Finding the right strain along [0001] under uniaxial stress for a target volume per atom in Co2Pd2SiGe (P3m1)

Using PBEsol in GPAW 26.7.0, I looked for the strain along [0001] under uniaxial stress at which the volume per atom of Co2Pd2SiGe (P3m1) equals 12.734 Å³ to within 0.008 Å³. I could only run the calculations at -2.25, -1.5, -0.75 and 0 %, so the answer has to come from those settings.

The first calculation, at 0 %, comes out at 12.753 Å³.
So far the value was too high. It is well established that stretching a crystal usually gives it more volume, so the next setting to try was -1.5 %, and it gave 12.672 Å³.
The target falls somewhere between -1.5 % and 0 %. At -0.75 %, between the two, I get 12.713 Å³.
Here the search comes up empty. The results for -0.75 % and 0 %, two neighbouring settings, lie on either side of the target of 12.734 Å³, but both fall outside the tolerance. 0 % is the closer, giving 12.753 Å³, and a straight line between the two reaches the target near -0.36 %.